Candidates: 11 crystals that contain bismuth. The maximum zone-centre phonon frequency without LO shift of each is calculated in turn with PET-MAD-S 1.6 in UPET until one reaches 136.1 cm⁻¹ within 10.0 cm⁻¹. Volume per atom for each candidate, from earlier calculations:

| candidate | structure | volume per atom (Å³) |
|---|---|---|
| Pb2Bi2Te5 | Cm | 36.9 |
| BaAgBi | P-6m2 | 33.7 |
| Mg3Bi2 | P-3m1 | 28.0 |
| Al2GaBiAs2 | I-4m2 | 25.8 |
| Zn6AlBi | R-3m | 17.8 |
| Ga6Bi5Sb | Cm | 31.6 |
| Cs2RbBiF6 | Fm-3m | 23.6 |
| GaIn2BiP2 | P3m1 | 27.6 |
| CdBi2 | I4_122 | 35.2 |
| ScInBiN3 | I4mm | 13.7 |
| CuBiBr4 | R-3m | 28.6 |

For crystals that contain bismuth, earlier results show that those with a larger volume per atom mostly have a lower maximum zone-centre phonon frequency without LO shift. The next candidate is chosen on this basis.

1. Starting with CdBi2, the calculated maximum zone-centre phonon frequency without LO shift is 118.5 cm⁻¹.
2. To raise the value, a crystal with a smaller volume per atom is taken: BaAgBi, at 33.7 Å³. Its result is 134.1 cm⁻¹.

This crystal satisfies the requirement, so no further candidates are checked. Total: two runs.